**Finding the pressure that gives GaInN2 (P3m1) a target mean nearest-neighbour distance**

At which pressure does the mean nearest-neighbour distance of GaInN2 (P3m1) reach 1.9612 Å, within 0.0020 Å? Calculations with PBEsol in VASP 6.6.1 answer this. Only the settings 0, 3, 6 and 9 GPa are available for the runs, so the answer has to be one of these.

A first run is made at 0 GPa, and it gives 1.9929 Å.

It is known that pressure usually brings the atoms closer together. Since the value so far is too high, this points the search toward 6 GPa, and that setting gives 1.9704 Å.

A linear estimate based on the last two runs gives about 8.5 GPa. Running at the nearest setting, 9 GPa, yields 1.9602 Å.

The search is therefore complete after three runs, with the result within the tolerance.